## Finding the share of Au replaced by Ag at which Au (fcc) reaches a given density

The aim was to find the share of Au replaced by Ag at which the density of Au (fcc) reached 19.140 g/cm³, within 0.400 g/cm³. Calculations with PBEsol in VASP were used to answer this. Only the settings 0, 25, 50, 75 and 100 % were available for the runs.

Starting at 100 %, the calculated value was 10.777 g/cm³.

A value that was too low came from the first run, which had used the setting at the end of the range. The search therefore continued with 75 % on the only side left, and this run gave 12.966 g/cm³.

A straight line through the last two runs reached the target at about 4 %. The nearest setting available was 0 %, which gave 19.242 g/cm³.

This met the tolerance, and no further runs were needed. In total, three runs were made.